Target: a minimum direct gap of 4.7 eV within 0.2 eV, among 10 crystals of three elements. Each candidate is calculated in turn with r2SCAN in the unnamed plane-wave code.

Earlier calculations give the following values of formation energy for the candidates:

| candidate | formation energy (eV/atom) |
|---|---|
| GaIn6P7 (R3) | -0.3907 |
| HfSiO4 (F-43m) | -3.2290 |
| Hf3SnO8 (Cmmm) | -3.1766 |
| MgZnS2 (R3m) | -1.3167 |
| Si4SnC5 (P3m1) | -0.0201 |
| Si4GeC5 (P3m1) | -0.2094 |
| RbReO4 (I4_1/a) | -2.0515 |
| Li2SiF6 (P321) | -3.3843 |
| GaIn5P6 (P3m1) | -0.3714 |
| ScIn3C3 (P6_3/mmc) | 0.3887 |

In earlier results for crystals of three elements, the minimum direct gap is mostly smaller where the formation energy is higher. Candidates are chosen accordingly.

For MgZnS2, the first candidate, the minimum direct gap is 3.0 eV. This is too low, so a crystal with a lower formation energy comes next: RbReO4, with -2.0515 eV/atom. It gives 4.7 eV. The result is within the tolerance, and this crystal is the one sought.